The aim here is to find the pressure at which the effective hole mass of MgH2 (rutile) reaches 0.912 mₑ, to within 0.004 mₑ. This was done with calculations using vdW-DF-C09 in SIESTA. The calculations were limited to the settings 0, 4, 8 and 16 GPa. Any answer therefore refers to one of these values rather than to a point in between.

The search began with a run at 16 GPa, giving 0.879 mₑ. The first run used the setting at one end of the available range, and the value it gave was too low. This meant that only the settings on one side of it were left to try, so the next run used 4 GPa, which gave 0.937 mₑ. A straight line through the last two runs reaches the target at about 9.2 GPa. The nearest available setting is 8 GPa, which gives 0.910 mₑ. As this falls within the tolerance, no further runs were needed.